# Adjusting the strain along [001] under uniaxial stress to obtain a chosen volume per atom for LiF (rock salt)

The aim of this part is to find the strain along [001] under uniaxial stress at which the volume per atom of LiF (rock salt) reaches 8.597 Å³, to within 0.004 Å³, using MACE-MPA-0 calculations in MACE 0.3.16. Only the settings -1, -0.5, 0, +0.5 and +1 % were available for the runs.

I started with a run at −1 %, which gives 8.576 Å³. It is known that stretching a crystal usually gives it more volume. As the current value was too low, this pointed towards 0 %, and that run returned 8.616 Å³. From a linear estimate based on the last two runs, the target should be reached at about −0.48 %. Running at the nearest available setting, −0.5 %, gives 8.595 Å³. This value is sufficiently close to the target, and so no further runs were needed.

To give a complete picture, the runs are set out below in the same order in which they were made.

| strain (%) | volume per atom (Å³) |
|---|---|
| −1 | 8.576 |
| 0 | 8.616 |
| −0.5 | 8.595 |